### Dependence of the density of Mo4Se7S (P3m1) on the biaxial strain in the (0001) plane

The aim is to find the biaxial strain in the (0001) plane at which the density of Mo4Se7S (P3m1) reaches 6.967 g/cm³, within 0.008 g/cm³. Calculations with PBE+D3(BJ) in VASP are used to answer this. Calculations are available only at the settings -1.5, -1, -0.5 and 0 %.

The search begins at 0 %, where the result is 6.906 g/cm³.

The value so far is too low. Since stretching a crystal usually lowers its density, the next run used −0.5 %, which gave 6.962 g/cm³.

The result falls within the tolerance, which ends the search after two runs.